Among 14 crystals of space group P-3m1, we want the one whose density lies within 0.300 g/cm³ of 11.518 g/cm³. We calculate the density for one candidate at a time with LDA, using VASP. The candidates and their known mean atomic mass are listed below.

| candidate | mean atomic mass (u) |
|---|---|
| Al2Ge2O5 | 31 |
| Ba3SrTa2O9 | 67 |
| Zr2HfO6 | 51 |
| LiGaS2 | 35 |
| Gd2O3 | 72 |
| Ti2NbVCr2N6 | 36 |
| ZnAu2SnO4 | 80 |
| AuRhSn2 | 134 |
| CoPd | 83 |
| TaMoC2 | 75 |
| LiTiTe2 | 78 |
| ScInCu2O4 | 44 |
| Co2PtSi6 | 53 |
| Zr2TiN3 | 45 |

For crystals of space group P-3m1, previous results indicate that the density mostly rises with the mean atomic mass: a higher mean atomic mass tends to mean a higher density. The choice of candidate follows this trend.

We start with Zr2TiN3. It gives 6.980 g/cm³.

Too low. We move to a crystal with a higher mean atomic mass, namely CoPd (83 u), which gives 11.126 g/cm³.

Since the value is too low, the next choice is AuRhSn2, whose mean atomic mass of 134 u is higher. It yields 11.225 g/cm³.

That meets the requirement, and this crystal is the one the search was after. The search took three runs.